Target volume per atom among crystals that contain hafnium

The volume per atom was to come to 16.15 Å³, within 0.30 Å³, for one of 15 crystals that contain hafnium. The candidates were calculated singly with SevenNet-0 in SevenNet 0.13.0.

The table below lists the known mean atomic mass of each candidate.

\begin{tabular}{lrr}
\hline
candidate & structure & mean atomic mass (u) \\
\hline
HfGeSn2O8 & Cm & 51.38 \\
Zr4Hf2C3N3 & C2/m & 66.66 \\
Hf2Al3Au3 & Amm2 & 128.60 \\
HfV2 & cubic Laves & 93.46 \\
HfNbPb2O6 & Fm-3m & 78.18 \\
Hf2VCN2 & P-3m1 & 74.66 \\
HfRhSn & P-62m & 133.37 \\
HfTaIr6 & Fm-3m & 189.09 \\
HfMnGe & P-62m & 102.02 \\
Hf2TiSiO8 & I-4m2 & 46.74 \\
HfVGe2 & P4/mmm & 93.67 \\
ZrHf3N4 & Imm2 & 85.34 \\
ZrHfTiGeO8 & I-4 & 43.18 \\
ZrHf & WC type & 134.86 \\
Ba3HfTi2O9 & Pmm2 & 55.35 \\
\hline
\end{tabular}

Among crystals that contain hafnium, earlier results had shown that the volume per atom was mostly larger where the mean atomic mass was higher. The candidates were picked with this in mind.

Hf2VCN2 came first and gave a volume per atom of 11.11 Å³. Being too low, the result pointed to a higher mean atomic mass. HfRhSn (133.37 u) was calculated next and gave 19.22 Å³. From the last two results, a linear estimate placed the target near a mean atomic mass of 111.15 u. The candidate closest to this, HfMnGe with 102.02 u, gave 16.05 Å³. This crystal met the target within the tolerance, so the search ended here.